Biaxial strain in its plane as a route to a target band gap in CrGeTe3 (single layer)

Task: find the biaxial strain in its plane that gives CrGeTe3 (single layer) a band gap of 0.21 eV, within 0.03 eV. The answer comes from LDA calculations done in SIESTA. The crystal structures were relaxed beforehand with PBEsol. The available settings are -2.4, 0, +1.2 and +2.4 %, and no others can be run.

The search starts at -2.4 %. The result is 0.00 eV. An end setting was tried first, and the value it gave lies below the target. The remaining candidates are therefore all on one side. 0 % is next and yields 0.20 eV. This is within the tolerance. The search is complete.